The task was to find the pressure at which the lattice parameter a of GeSb2Te3Se (Imm2) reached 6.0165 Å, within 0.0050 Å. This was answered with calculations using PBE in SIESTA. Calculations were possible only at 0, 1, 2 and 3 GPa, so the search was restricted to these settings.

A first run was made at 2 GPa. It gave 5.9535 Å.

So far the value had been too low. It is established that pressure usually shortens the lattice parameters, so 0 GPa was chosen for the next run, and it gave 6.0134 Å.

This was close enough to the target, and we stopped the search at that point.